Our aim was to tune the pressure until the mean nearest-neighbour distance of Sr2ZrTiO6 (I4/m) came within 0.001 Å of 2.124 Å. All runs were done in CP2K 2026.2 with PBE. Only the settings 0, 1.5, 3 and 6 GPa were possible for the runs.

The run at 6 GPa comes out at 2.104 Å. Our current value is too low. From physics we expect that pressure usually brings the atoms closer together. Following that, we chose 1.5 GPa, and it gave 2.124 Å. This is close enough to 2.124 Å, and we are done after two runs.